There are 12 crystals that contain platinum. We need one with a mean nearest-neighbour distance of 2.5909 Å within 0.0200 Å. Each candidate is run separately with r2SCAN in the unnamed code. Candidates and their known mean atomic mass:

| candidate | mean atomic mass (u) |
|---|---|
| PtP2 (Pa-3) | 85.68 |
| PtSnSb (Pmn2_1) | 145.18 |
| HgPtTeSe (P4/mmm) | 150.56 |
| Cu2Pt2Te3S (I4/mmm) | 116.51 |
| NiPt3Si3Ge (Pm) | 100.10 |
| PtIr (R-3m) | 193.65 |
| PdPt3Si3Ge (Pm) | 106.07 |
| PtRu5 (P-6m2) | 116.74 |
| CuPt3 (Cu3Au type) | 162.20 |
| AgPt5 (P4/mmm) | 180.54 |
| ZnPtSn8 (C222) | 121.01 |
| Y2Pt2O7 (Fd-3m) | 61.82 |

Guide for the choice: among crystals that contain platinum, a higher mean atomic mass has mostly come with a larger mean nearest-neighbour distance in earlier results.

First candidate: AgPt5. Its mean nearest-neighbour distance is 2.7802 Å.

Too high. Next is a crystal with a lower mean atomic mass: PtSnSb, at 145.18 u. It gives 2.6717 Å.

Linear estimate from the last two results: mean atomic mass near 118.85 u. Closest remaining candidate: PtRu5, at 116.74 u. Result: 2.6230 Å.

A linear estimate puts the target at about 97.99 u in mean atomic mass. The nearest candidate left is NiPt3Si3Ge, with 100.10 u. Result: 2.3744 Å.

The last two results, on a straight line, point to a mean atomic mass of about 114.59 u. Cu2Pt2Te3S (116.51 u) is nearest and gives 2.6165 Å.

Too high. We choose PdPt3Si3Ge, with a lower mean atomic mass of 106.07 u. It gives 2.4336 Å.

The search ends here without a match. The expected mean atomic mass lies between 106.07 u and 116.51 u. This follows from the data collected and the rule used to pick candidates. The untried candidates all lie outside this range. Cu2Pt2Te3S came closest, with 2.6165 Å.